Finding the right biaxial strain in the (001) plane for a target density of CdHgO2 (P4/mmm)

At what biaxial strain in the (001) plane is the density of CdHgO2 (P4/mmm) equal to 10.035 g/cm³, within 0.010 g/cm³? We settle this with PBE calculations in VASP. Only the settings -1.5, 0, +1.5 and +3 % can actually be computed here.

Starting at +1.5 %, we obtain 9.865 g/cm³. So far the result is too low. We know that stretching a crystal usually lowers its density. That points us to 0 %, and this run gives 9.964 g/cm³. The last two runs, joined by a straight line, point to roughly −1.1 %. We take −1.5 %, the nearest option, which gives 10.036 g/cm³. This lands close enough to 10.035 g/cm³, and we stop.

Putting it all together, the runs appear below in the sequence they were carried out.

| strain (%) | density (g/cm³) |
|---|---|
| 1.5 | 9.865 |
| 0 | 9.964 |
| −1.5 | 10.036 |